**Biaxial strain in the (0001) plane needed for a chosen band gap in GaAlN2 (P3m1)**

I want the biaxial strain in the (0001) plane at which the band gap of GaAlN2 (P3m1) reaches 2.56 eV, within 0.01 eV. I calculate it with BLYP in VASP. Only -0.5, 0, +0.5 and +1 % can be computed, so I stay with those.

The first run, at 0 %, gives 2.60 eV. The result is too high. With only one point I do not know which way to move, so I run -0.5 %: 2.63 eV. From a straight line through the last two runs: about +0.67 %. Next run at +0.5 %, the closest I can use. Result: 2.56 eV. That meets the target of 2.56 eV, and I end the search.